### Reaching a target mean nearest-neighbour distance in La3Ti2AlO9 (P4/mmm) by varying the biaxial strain in the (100) plane

Goal: a mean nearest-neighbour distance of 2.0675 Å for La3Ti2AlO9 (P4/mmm), within 0.0010 Å, by choosing the biaxial strain in the (100) plane. Method: r2SCAN, run in the unnamed code. Runs are available only at -1, 0, +1 and +2 %.

The search starts at +1 %, which gives 2.0854 Å. At this point the value is too high. A known fact helps here: stretching a crystal usually moves its atoms apart. It points the search toward 0 %. The value for 0 % is 2.0802 Å. Right direction, not yet far enough. The run at −1 % yields 2.0679 Å. This meets the target within the tolerance. The search took three runs.

The table lists every run described above, in the order in which it was made.

| strain (%) | mean nearest-neighbour distance (Å) |
|---|---|
| 1 | 2.0854 |
| 0 | 2.0802 |
| −1 | 2.0679 |